The question is what pressure brings the density of Al2O3 (R-3c) to 4.084 g/cm³, give or take 0.004 g/cm³. It is settled by rigid-ion Morse calculations in LAMMPS. No setting other than 0, 1.5, 3 and 6 GPa can be run.

First run at 0 GPa: the result is 4.061 g/cm³. So far the result is too low. It is known that pressure raises the density. The search therefore moves to 3 GPa, which gives 4.105 g/cm³. A straight line through the two latest points meets the target at roughly 1.6 GPa. Next is 1.5 GPa, the nearest available, giving 4.083 g/cm³. Target met. 1.5 GPa gives 4.083 g/cm³, after three runs in all.